We need the pressure that brings the lattice parameter a of MgSiN2 (I-42d) to 4.5905 Å, within 0.0020 Å. Runs are made with SevenNet-l3i5 in SevenNet 0.13.0. Results can be obtained only for 0, 2.5, 5 and 7.5 GPa.

Run 1 at 0 GPa gives 4.6205 Å. The value so far is too high. Since pressure usually shortens the lattice parameters, the next setting is 2.5 GPa. It gives 4.6043 Å. A linear estimate puts the target near 4.6 GPa. The run at 5 GPa, the nearest available, gives 4.5903 Å. That meets the target of 4.5905 Å within the tolerance. No further runs are needed.